**Locating the biaxial strain in the (001) plane at which AlGaSbAs (Pmm2) attains a given maximum zone-centre phonon frequency without LO shift**

A series of PBE calculations in VASP was undertaken to establish the biaxial strain in the (001) plane at which the maximum zone-centre phonon frequency without LO shift of AlGaSbAs (Pmm2) lies within 0.8 cm⁻¹ of 338.7 cm⁻¹. Only the settings -3, -2, -1 and 0 % are open to calculation in the present work.

The initial run was made at 0 % and produced 333.8 cm⁻¹. The starting setting was the most extreme one available. Its value fell short of the target. Settings on the far side do not exist, so the search moved the other way. With −1 %, the value is 339.1 cm⁻¹.

The search is therefore complete, having required two runs in total. An interpolation between the runs indicates that a value of exactly 338.7 cm⁻¹ corresponds to roughly −0.92 %.